# Films with (100) faces: screening by ionisation energy

Which of 8 films with (100) faces has an ionisation energy of 5.7 eV, within 0.1 eV? The ionisation energy is calculated with optB88-vdW in CP2K, one candidate at a time.

Earlier calculations give the mean nearest-neighbour distance of each candidate, listed below.

| candidate | crystal structure | film | mean nearest-neighbour distance (Å) |
|---|---|---|---|
| HfSnO4(100) | Cmmm | 16.9 Å | 2.05 |
| TiO2(100) | I4_1/amd | 5.7 Å | 1.87 |
| RbAuI3(100) | C2/m | 11.7 Å | 2.90 |
| Sc2GeTe2Se2(100) | Imm2 | 8.5 Å | 2.69 |
| NaBF4(100) | Cmcm | 6.8 Å | 1.56 |
| HfNF(100) | Pmn2_1 | 5.0 Å | 1.99 |
| ZrO2(100) | P4_2/nmc | 5.4 Å | 2.08 |
| SrS3(100) | Aea2 | 10.1 Å | 2.33 |

The candidates are films with (100) faces. Earlier results for films with (100) faces indicate that a larger mean nearest-neighbour distance mostly comes with a lower ionisation energy, and this guides which candidate is tried.

A first calculation for TiO2(100) yields 7.2 eV. The result exceeds the target. Next is SrS3(100), whose mean nearest-neighbour distance is larger at 2.33 Å, and it gives 4.7 eV. A straight line through the last two results puts the target at a mean nearest-neighbour distance of about 2.15 Å. ZrO2(100) comes nearest among those left (2.08 Å) and gives 5.2 eV. Drawing a straight line through the last two results gives a mean nearest-neighbour distance near 1.83 Å. HfNF(100), with 1.99 Å, is the closest left and gives 5.7 eV. With this result the crystal meets the target of 5.7 eV, after four runs in all.